### Lattice parameter c of GeSnO4 (Immm) and the share of Ge replaced by Si required for a given value

The lattice parameter c of GeSnO4 (Immm) is to be brought to 11.84 Å, within 0.02 Å, by adjusting the share of Ge replaced by Si. Each run is an r2SCAN+rVV10 calculation in the unnamed code. Calculations are available at the following settings only: 0, 25, 50, 75 and 100 %.

The initial run is made at 0 % and gives 12.13 Å. At the extreme setting used first, the value was too high. This leaves only the settings on one side to be tried. The run at 50 % gives 11.96 Å. A straight line through the last two runs reaches the target at about 85 %. The nearest available setting, 75 %, gives 11.85 Å. This falls within the tolerance of the target, so the search ends.